### Finding the thickness of a hydrogen-capped film with (110) faces that gives Si (diamond) the wanted band gap

Using HSE06@PBE in GPAW 26.7.0, I vary the thickness of a hydrogen-capped film with (110) faces until the band gap of Si (diamond) is 1.611 eV to within 0.040 eV. All geometries come from an earlier relaxation with PBEsol. For this, I am restricted to runs at 3.8, 7.7, 11.5 and 15.4 Å.

The first run, at 3.8 Å, gives 2.869 eV. My starting point was already at the end of the range, and the result there was too high. That leaves only one direction to go, so the next run was 7.7 Å, which gave 1.858 eV. Right direction, not far enough. Next is 15.4 Å, further on, which gives 1.483 eV. The target lies between the results at 7.7 Å and 15.4 Å, so I tried 11.5 Å, which lies between them. It gives 1.590 eV. That matches 1.611 eV within tolerance. Done.

I list every run so far below, in the order in which it was made.

| thickness (Å) | band gap (eV) |
|---|---|
| 3.8 | 2.869 |
| 7.7 | 1.858 |
| 15.4 | 1.483 |
| 11.5 | 1.590 |